To find an effective electron mass of 0.266 mₑ within 0.030 mₑ among 12 crystals that contain sulfur, the candidates are calculated one by one with PBE in Quantum ESPRESSO 7.5. Earlier calculations give the band gap of each candidate, listed in the following table.

```
candidate,structure,band gap (eV)
SrIn2S4,Cccm,2.2
HgPbS2,P-4m2,0.5
TlReS4,I4_1/amd,0.8
InPS4,I-4,2.3
MgHgS2,R3m,0.7
LiYSO,P3m1,2.2
Zn4HgS5,I-4m2,1.2
Sr4SeS3,Pm-3m,2.4
Mg2Zn2TeSe2S,P-42_1m,1.7
Ti4SN4O,Cm,1.8
Li8S3O,Pm-3m,3.0
Cd2HgS3,P3m1,0.3
```

Within crystals that contain sulfur, earlier results link a larger band gap to a larger effective electron mass in most cases. The candidates are chosen accordingly. The first candidate is Cd2HgS3, with an effective electron mass of 0.047 mₑ. To raise the value, the next candidate is TlReS4, with a larger band gap of 0.8 eV. Its result is 0.750 mₑ. A straight line through the last two results places the target at a band gap of about 0.5 eV. Of the remaining candidates, HgPbS2 comes closest with 0.5 eV, and it gives 0.283 mₑ. This is the crystal that was looked for, and the search ends.